For VW2 (Fmmm), the question is which biaxial strain in the (001) plane gives a strain normal to the plane of −1.42 %, to within 0.10 %. It is answered with RPBE calculations in VASP. The choice of setting is confined to -1.6, -0.8, +0.8 and +1.6 %.

The search starts at −1.6 %, which gives 1.54 %. +0.8 % is chosen next because the value is too high and a crystal that is stretched in a plane usually gets thinner across it. It gives −0.72 %. A linear estimate from the last two runs puts the target near +1.54 %. The closest setting available, +1.6 %, gives −1.43 %. That is close enough to −1.42 %, and the search finishes here.